Find the thickness of a film with (10-10) faces for which the surface energy of InP (wurtzite) is 0.624 J/m², to within 0.005 J/m². The surface energy comes from MACE-MPA-0+D3(BJ) calculations in MACE. The available settings are 3.6, 7.3, 10.9 and 14.6 Å. There are no runs at any other setting.

Starting point: 10.9 Å, which gives 0.720 J/m². Too high, and one run alone gives no direction. At 7.3 Å the result is 0.699 J/m². The last step helped but fell short, so 3.6 Å next. It gives 0.627 J/m². That is within the tolerance, so the search stops here.